The task is to find, among 12 crystals that contain gallium, one with an effective electron mass within 0.01 mₑ of 0.04 mₑ. Each candidate requires a separate PBEsol calculation in VASP.

The band gap of each candidate is known from earlier calculations and is listed below.

```
candidate           band gap (eV)
Al2GaIn2As2P3 (Pm)           0.63
GaIn3P4 (R3m)                0.48
TaGaPb2N4 (P4mm)             0.50
Ga3AlN4 (Cm)                 2.39
Ga2O3 (Cmc2_1)               2.51
Al6GaN7 (R3m)                2.75
MgZnGaCuS4 (I-4)             1.48
GaCu2BiO4 (P-3m1)            0.62
AlGaIn4N6 (P3)               0.42
YSc4Al4GaN10 (C2)            0.95
Ga4Ge2SeS (I-4)              0.49
Al2Ga3BN6 (Cm)               2.97
```

Rule from earlier results, limited to crystals that contain gallium: a larger band gap mostly goes with a larger effective electron mass. This rule guides the choice.

The first run, on Ga3AlN4, yields 0.21 mₑ. The value is above the target, which calls for a smaller band gap. MgZnGaCuS4, at 1.48 eV, gives 0.18 mₑ. Too high. Next: Ga4Ge2SeS, with a smaller band gap (0.49 eV). Result: 0.04 mₑ. With this result the crystal matches the target of 0.04 mₑ within the tolerance, and the search stops.